We wanted to find the biaxial strain in the (111) plane at which the volume per atom of GaAl3As4 (P-43m) came to 22.68 Å³, within 0.04 Å³, and answered this with r2SCAN calculations in GPAW. The available settings were -2.25, -1.5, -0.75 and 0 %, and no calculations were made between or beyond them.

We began at 0 % and obtained 22.94 Å³. At this stage the value was too high. It is known that stretching a crystal usually gives it more volume. The search therefore continued with −1.5 %, and the result was 22.42 Å³. Drawing a straight line through the last two results, we estimated the target at about −0.75 %. We ran at −0.75 %, the nearest available setting, and obtained 22.68 Å³. This fell within the tolerance, so the search was complete after three runs.